Using VASP and rev-vdW-DF2, we sought the biaxial strain in the (001) plane at which the mean nearest-neighbour distance of Pt4TeSe7 (Cm) comes to 2.540 Å, with a tolerance of 0.001 Å. The calculations are limited to -2.4, -1.6, -0.8 and 0 %.

First result: 2.552 Å, at 0 %. Because stretching a crystal usually moves its atoms apart, a result that is too high points to -1.6 %. That run gives 2.544 Å. A linear estimate from the last two runs puts the target at about -2.40 %, so we run the closest setting, -2.4 %, and get 2.540 Å. That matches 2.540 Å within tolerance, so the search stops here, after three runs.